Search over strain along [0001] under uniaxial stress for the target volume per atom of Sc2InN3 (P-3m1)

At which strain along [0001] under uniaxial stress does the volume per atom of Sc2InN3 (P-3m1) come to 11.52 Å³, within 0.01 Å³? Calculations with CHGNet 0.3.0+D3(BJ) in the chgnet package answer this. The set of permitted settings is -2, -1, 0, +1 and +2 %. Runs outside this set are not possible.

The first run, at 0 %, gives 11.57 Å³. Status: too high. Because stretching a crystal usually gives it more volume, the search moves to -2 %, which yields 11.47 Å³. From a straight line through the two latest results, the target falls at roughly -1.0 %. The closest available setting is -1 %. It yields 11.51 Å³. This satisfies the tolerance, so no further runs are needed. Total: three runs.